Finding a target electron affinity among films with (100) faces

We search 9 films with (100) faces for an electron affinity of 4.3 eV, within 0.1 eV. Each candidate is calculated in turn with r2SCAN in VASP 6.6.1. For each candidate, the band gap is known from earlier work. The table collects these results.

```
candidate        crystal structure    film  band gap (eV)
GaAlAs2(100)                Pmn2_1   8.1 Å            1.4
Ga2In3P5(100)                I-4m2   8.0 Å            1.5
Al2GaSb2As(100)               Imm2   4.3 Å            1.8
GeSnO4(100)                  I-4m2   5.9 Å            1.8
KNa2AsO4(100)                I-42m  11.5 Å            4.0
Ga5As4P(100)                  Imm2   4.0 Å            2.0
Li2MgZrO4(100)               I-4m2  10.5 Å            3.6
PaSb2(100)                  P4/nmm   8.6 Å            0.2
ZnCd2Se2S(100)               I-4m2   8.4 Å            1.9
```

Earlier work on films with (100) faces shows a trend. A larger band gap mostly comes with a smaller electron affinity. The next candidate is chosen with this in mind.

1. For Ga5As4P(100), the first candidate, the electron affinity is 3.6 eV.
2. Too low. The next candidate should have a smaller band gap. GaAlAs2(100), at 1.4 eV, gives 4.0 eV.
3. This lies below the target. We therefore try PaSb2(100), whose band gap is smaller, at 0.2 eV. Its result is 4.3 eV.

The crystal matches the target within the tolerance. The search ends.